Among 14 crystals of space group P-3m1, which one has a maximum atomic spin moment of 1.802 μB, to within 0.100 μB? Candidates are calculated one after the other with PBE in Quantum ESPRESSO.

Values of the volume per atom from earlier calculations are available for each candidate and are shown in the table below.

| candidate | volume per atom (Å³) |
|---|---|
| AlCo3 | 11.661 |
| NaFe2O3 | 10.725 |
| Rb2MnAuCl6 | 28.364 |
| Mn9Ag2IrN3 | 12.536 |
| Cs2MnAuCl6 | 30.281 |
| Co2NiRu3 | 12.488 |
| K2MnAuCl6 | 27.470 |
| FePt2 | 14.656 |
| NaVS2 | 18.328 |
| Co2Ru3 | 13.776 |
| AlCoRu2 | 13.312 |
| Ti2CrCN2 | 9.515 |
| MnCuTe2 | 22.102 |
| MnFeTe2 | 20.039 |

Previous calculations on crystals of space group P-3m1 show a tendency for the maximum atomic spin moment to be larger when the volume per atom is larger. This tendency informs the choice of the next candidate. For Co2Ru3, the first crystal considered, the calculation gives 1.036 μB. The value lies below the target. The search therefore moves to NaVS2, whose volume per atom of 18.328 Å³ is larger, and obtains 1.723 μB. The value agrees with the target of 1.802 μB within the tolerance, so this crystal is the one being looked for.